For BaMg2Bi2 (P-3m1), the share of Bi replaced by As is varied until the density reaches 5.43 g/cm³, within 0.09 g/cm³. Each value comes from LDA in GPAW 26.7.0. Runs are restricted to 0, 25, 50, 75 and 100 %, and no other settings can be requested.

The first run, at 100 %, gives 4.34 g/cm³. 50 % is tried next and gives 5.41 g/cm³. It was the only direction left, because the first run used an extreme setting and its value was too low. This is within the tolerance, so the search ends.